**Selection of a crystal from crystals that contain cadmium by its minimum direct gap**

We screen 14 crystals that contain cadmium for a minimum direct gap of 3.2 eV, allowing 0.1 eV, with sequential PBE0@PBE calculations in GPAW. A preceding relaxation with r2SCAN provides the crystal structures used here. We list the known mean atomic mass of the candidates below.

```
candidate	structure	mean atomic mass (u)
Mg3Zn2CdSe6	P3m1	66
CdZnS2	Cm	60
Rb2CdSe2O6	R-3m	49
K4CdSb2	R-3m	73
CdPb3Se4	C2/m	131
CdMoSnO6	P312	47
CdSnO3	Pnma	56
MgZn2CdSi2O8	C2	32
CaCdHg6S8	P-42m	101
Cd3Se2S	P3m1	88
MgZn2CdO4	P3m1	41
Mg2Zn3CdO6	Pmmm	38
MgCdGeSnO6	R3	42
Li4Cd2GeSnS8	Pm	44
```

The choice of candidates follows a trend seen in earlier results for crystals that contain cadmium. In these, a higher mean atomic mass usually comes with a smaller minimum direct gap.

The search begins with CdMoSnO6, which yields 4.6 eV. To bring the value down, we move to K4CdSb2, which has a higher mean atomic mass (73 u). Its result is 2.0 eV. From a straight line through the two most recent results, the target corresponds to a mean atomic mass of about 61 u. The closest remaining crystal is CdZnS2 (60 u), with a result of 3.2 eV. This crystal fulfils the criterion, which concludes the search.